For AlInCu2O4 (C2/m), the question was at which strain along [010] under uniaxial stress its uniaxial stress would equal 1.65 GPa, to within 0.30 GPa. Runs with LDA in GPAW 26.7.0 were made to answer it. The calculations were restricted to the settings -1.6, -0.8, +0.8 and +1.6 %, and no other values were accessible.

Starting at -0.8 %, the first result was -1.47 GPa. The result up to this point had been too low. As more stretching needs more tensile stress, +0.8 % lay on the side that should correct this, and it gave 1.45 GPa. The result lay within the tolerance of the target, so the search for 1.65 GPa was complete after two runs.